Using r2SCAN-L in VASP, we search for the pressure that gives H12C20S (P-1) a minimum direct gap of 0.573 eV, within 0.010 eV. The crystal structures had been relaxed with rVV10 before these calculations. The settings available for the runs were 0, 1, 2 and 3 GPa, and no others.

The first run, at 1 GPa, gives 0.723 eV. This is too high, but a single point does not show the direction, so we make a second run at 3 GPa. The result is 0.576 eV. With this result inside the tolerance, we can stop the search.